Calculations with PBE, carried out in VASP, were used to determine the share of O replaced by S at which the mean nearest-neighbour distance of CsAlO2 (Fd-3m) equals 2.34 Å within 0.03 Å. Results exist for the settings 0, 25, 50, 75 and 100 % only. Intermediate settings were not computed.

The search begins at 25 %, where the result is 2.26 Å.

The value is too low, and a single point does not indicate the direction of change. A second run at 50 % gives 2.33 Å. As the result falls within the tolerance, the search is complete.